**Finding the pressure that gives Ir (fcc) a chosen longitudinal speed of sound**

The question is which pressure brings the longitudinal speed of sound of Ir (fcc) to 5.820 km/s, within 0.010 km/s. Calculations with PET-OMAD-S in UPET answer it. The available settings are 0, 4, 8 and 12 GPa. No others can be run.

The first run, at 0 GPa, gives 5.675 km/s. The first setting lay at the edge of the range. The resulting value was too low. The search could only continue in one direction. It continued with 8 GPa. The value there is 5.838 km/s. Results at 0 GPa and 8 GPa enclose the target. The search moves to 4 GPa, which gives 5.788 km/s. No setting meets the target. The neighbouring settings 4 GPa and 8 GPa bracket 5.820 km/s. Neither result is within the tolerance. The closer one is 8 GPa, at 5.838 km/s. A straight line between the two reaches 5.820 km/s at about 6.6 GPa.